The question is: what biaxial strain in the (001) plane brings the density of Cu2HgSnSe4 (I-4) to 6.202 g/cm³, to within 0.007 g/cm³? The calculations use SevenNet-l3i5 in SevenNet 0.13.0. For this question, the set of allowed settings is fixed: -2, -1, 0, +1 and +2 %.

We start at +1 %. The result is 6.168 g/cm³.

At this point the result is too low. It is known that stretching a crystal usually lowers its density. Applying this, the next setting is -1 %, and the run gives 6.240 g/cm³.

A linear estimate from the last two runs puts the target near +0.1 %. We use the closest available setting, 0 %. It gives 6.202 g/cm³.

The value is close enough to the target of 6.202 g/cm³, so no further run is needed.